For SiO2 (P6_422), we are looking for the biaxial strain in the (0001) plane that gives a minimum direct gap of 5.808 eV within 0.005 eV. Each run is a PBE+D3 calculation in GPAW 26.7.0. The crystal structures were relaxed beforehand with PBEsol. We can carry out the calculations at -1.6, -0.8, 0, +0.8 and +1.6 %, and at no other settings.

We started at 0 % and got 5.838 eV. Since the value is too high and one run can't show the direction, we checked −1.6 % as well, which gives 5.775 eV. The linear estimate from the two most recent runs is about −0.76 %, so we went to the nearest available setting, −0.8 %. That gives 5.811 eV. With that inside the tolerance, we can stop. The search used three runs altogether.